Calculations with PBEsol in Quantum ESPRESSO 7.5 are used to find the share of Sb replaced by As at which the density of AlSb (wurtzite) comes to 3.693 g/cm³, within 0.030 g/cm³. The choice is limited to 0, 16.7, 66.7, 83.3 and 100 %, since these are the only settings at which runs can be made.

The result of the first run, at 0 %, is 4.244 g/cm³. The first run used a setting at one end of the available range, and its result was too high. Only settings on one side of it remain, so the next run uses 66.7 %, which gives 3.935 g/cm³. The value moved toward the target without reaching it. Going further, to 100 %, gives 3.696 g/cm³. The result lies within the tolerance, and the search stops here.